### The band gap of crystals that contain gallium and the selection of a candidate

This section seeks, among 9 crystals that contain gallium, one whose band gap is 0.98 eV within 0.09 eV. Each candidate is calculated in turn with LDA in Quantum ESPRESSO. Structural relaxation had already been done with PBE, and the calculations use those structures.

The mean atomic mass is already known for every candidate and is listed below.

```
candidate,mean atomic mass (u)
YGa5N6 (C2/m),43.46
Ga2Pt (antifluorite),111.51
ScAl2GaN4 (Pm),28.08
Mg2AlGaIn2O8 (Pm),35.92
AlGaPN (P3m1),35.42
Mn2GaAu (P4/mmm),94.14
Al4Ga3As6P (Cm),56.97
Ga3B2Sb2P3 (R3m),56.72
MgGa2O4 (R3m),32.54
```

As earlier results for crystals that contain gallium show, those with a higher mean atomic mass tend to have a smaller band gap, which serves as a guide in choosing candidates.

1. A first calculation for Mn2GaAu yields 0.00 eV.
2. With the value too low, Al4Ga3As6P follows, having a lower mean atomic mass of 56.97 u. It gives 0.96 eV.

Since the result is close enough to the target of 0.98 eV, this is the crystal sought, found after two runs.